The volume per atom of LiMg6MnO8 (P4/mmm) should come to 9.126 Å³ (tolerance 0.020 Å³). The biaxial strain in the (100) plane is varied, and each setting is calculated with PBEsol in the unnamed code. Runs can be done only at -2, -1, 0, +1 and +2 %.

First run at +2 %: 9.492 Å³. So far the value is too high. Known from physics: stretching a crystal usually gives it more volume. Next run uses 0 % and gives 9.244 Å³.

Drawing a straight line through the two latest results points to roughly −1.0 %. At −1 %, the nearest setting, the value is 9.125 Å³. Close enough to 9.126 Å³. Stopped after three runs.